**Selection of a crystal from crystals of space group I-4m2 by its maximum zone-centre phonon frequency without LO shift**

The aim is to find which of 15 crystals of space group I-4m2 has a maximum zone-centre phonon frequency without LO shift of 265.7 cm⁻¹ within 20.0 cm⁻¹. Calculations with PET-OMat-S in UPET 0.3.1 treat the candidates one after the other. We list the bulk modulus of all candidates, taken from earlier calculations, in the table below.

| candidate | bulk modulus (GPa) |
|---|---|
| In2TlP3 | 54 |
| CaCoNiSn2 | 66 |
| GaIn2SbAs2 | 47 |
| TaSi2C3 | 196 |
| Al3As2P | 72 |
| TiPtRuSi2 | 182 |
| NbSi2C3 | 191 |
| CeFeRuP2 | 124 |
| Ga2TlSb3 | 38 |
| CdHg4S5 | 49 |
| Mg5TeSe2S2 | 45 |
| NbNiRuSi2 | 189 |
| Ga2TlAs3 | 53 |
| ZrFePdSi2 | 166 |
| ZrHfO4 | 179 |

We select candidates using earlier results for crystals of space group I-4m2, in which a higher bulk modulus mostly accompanies a higher maximum zone-centre phonon frequency without LO shift. The first candidate is ZrFePdSi2, whose maximum zone-centre phonon frequency without LO shift comes out at 497.6 cm⁻¹. Since the result is too high, the next candidate has a lower bulk modulus. Al3As2P (72 GPa) gives 418.2 cm⁻¹. The result lies above the target, which points to Ga2TlSb3 with its lower bulk modulus of 38 GPa. It yields 196.3 cm⁻¹. A straight line through the last two results puts the target at a bulk modulus of about 49 GPa. Of the remaining candidates, CdHg4S5 comes closest (49 GPa) and gives 257.3 cm⁻¹. The crystal thus meets the target of 265.7 cm⁻¹, and no further candidate is needed.